This search looks among 10 crystals of space group Cm for one whose maximum zone-centre phonon frequency without LO shift is 386.3 cm⁻¹ within 20.0 cm⁻¹, calculating candidates one by one with PET-MAD-S 1.6 in UPET 0.3.1.

The candidates and their mean nearest-neighbour distances, known from earlier calculations, are listed below.

| candidate | mean nearest-neighbour distance (Å) |
|---|---|
| AlGaIn4Sb6 | 2.75 |
| Ge7Pb3 | 2.57 |
| Zr3Hf3CN5 | 2.27 |
| GaIn2AsP2 | 2.45 |
| Sc2Al3BN6 | 1.82 |
| YAl2InAs4N8 | 1.91 |
| Ga5InP6 | 2.37 |
| GeSnTeS | 2.60 |
| Al5SbAs3P | 2.45 |
| W4Si5C3 | 2.12 |

Previous results for crystals of space group Cm suggest that their maximum zone-centre phonon frequency without LO shift mostly falls as the mean nearest-neighbour distance rises, being lower where the mean nearest-neighbour distance is larger. This relation guided which candidates were tried.

The first candidate is Ge7Pb3, whose maximum zone-centre phonon frequency without LO shift comes out as 259.7 cm⁻¹. The value falls short of the target, so the next candidate has a smaller mean nearest-neighbour distance. This is GaIn2AsP2, with 2.45 Å, and it gives 345.0 cm⁻¹. A straight line through the last two results puts the target at a mean nearest-neighbour distance of about 2.39 Å. Of the remaining candidates, Ga5InP6 comes closest (2.37 Å), and it gives 378.4 cm⁻¹. Its value matches the target of 386.3 cm⁻¹ within the tolerance, so this crystal is the one the search was looking for.